### Picking a crystal with a set density from crystals of space group R3m that contain phosphorus

The question is which of 10 crystals of space group R3m that contain phosphorus has a density of 4.135 g/cm³, within 0.050 g/cm³. To answer it, the density is calculated with r2SCAN in GPAW, one candidate after the other.

The table below lists the mean atomic mass of each candidate, which is already known.

| candidate | mean atomic mass (u) |
|---|---|
| AlGa3SbP3 | 56.4 |
| AlGa3AsP3 | 50.5 |
| SrZrPI | 84.2 |
| CaZrPI | 72.3 |
| BaZrPI | 96.6 |
| Al2PN | 24.7 |
| Ga2AsP | 61.3 |
| AlInAsP | 61.9 |
| AlGaPN | 35.4 |
| GaBP2 | 35.6 |

Earlier results for crystals of space group R3m that contain phosphorus show that those with a higher mean atomic mass mostly have a higher density. This guides the choice of candidates. The search begins with AlInAsP. Its density is 4.238 g/cm³. Too high. A lower mean atomic mass should help, so Ga2AsP (61.3 u) comes next and yields 4.695 g/cm³. The result for Ga2AsP moved away from the target, against the rule of thumb, so the mean atomic mass does not account for everything. The search goes on. To bring the value down, the search moves to a lower mean atomic mass. With 35.6 u, GaBP2 is chosen, and it gives 3.685 g/cm³. A linear estimate based on the last two results points to a mean atomic mass of about 47.1 u, and AlGa3AsP3, the nearest remaining candidate at 50.5 u, yields 3.969 g/cm³. Next comes AlGa3SbP3, whose mean atomic mass of 56.4 u is closest to the linear estimate of 59.2 u. Its result is 4.164 g/cm³. With this result, the search has found its crystal after five runs.